### Which of the crystals of space group P4/nmm has the wanted formation energy?

Which of 9 crystals of space group P4/nmm has a formation energy of -2.15 eV/atom, within 0.08 eV/atom? The formation energy is calculated with LAK in VASP, one candidate at a time.

The following table gives the mean atomic mass, which is known in advance for all candidates:

| candidate | mean atomic mass (u) |
|---|---|
| TaRe | 184 |
| BaZnPF | 63 |
| TiCd | 80 |
| HfCd | 145 |
| BaMgGe | 78 |
| VAu | 124 |
| BaMgGa | 77 |
| BaZnSbF | 86 |
| TiAu | 122 |

In earlier results for crystals of space group P4/nmm, crystals with a higher mean atomic mass mostly show a higher formation energy. That is the rule used here to select candidates. First, TaRe is calculated, giving -0.27 eV/atom. With the value above the target, BaZnSbF is chosen for its lower mean atomic mass of 86 u. It yields -2.02 eV/atom. Since the result is too high, we pick a crystal with a lower mean atomic mass, namely BaMgGe (78 u), and get -0.53 eV/atom. The result for BaMgGe moved away from the target, against the rule of thumb, so mean atomic mass is not all that counts. The search goes on. Since the result is too high, we pick a crystal with a lower mean atomic mass, namely BaZnPF (63 u), and get -2.15 eV/atom. Here the search ends, since this is the crystal we wanted.